## Dependence of the band gap of RbTl5BrCl5 (Pmmm) on biaxial strain in the (001) plane

Calculations with the unnamed plane-wave code at the PBE level are used to find the biaxial strain in the (001) plane at which RbTl5BrCl5 (Pmmm) has a band gap of 2.594 eV ± 0.010 eV. No runs are provided outside the set -2.4, -1.6, -0.8 and 0 %.

A first calculation at 0 % gives 2.621 eV.

The search started at an end of the setting range. That run gave a value above the target, so the remaining candidates all lie on one side of it. -0.8 % is next and gives 2.565 eV.

The target 2.594 eV is bracketed but not met. The results for -0.8 % and 0 %, two neighbouring settings, both miss the tolerance. 0 % is the closer of the two, with 2.621 eV. A linear fit through both results meets 2.594 eV at about -0.39 %.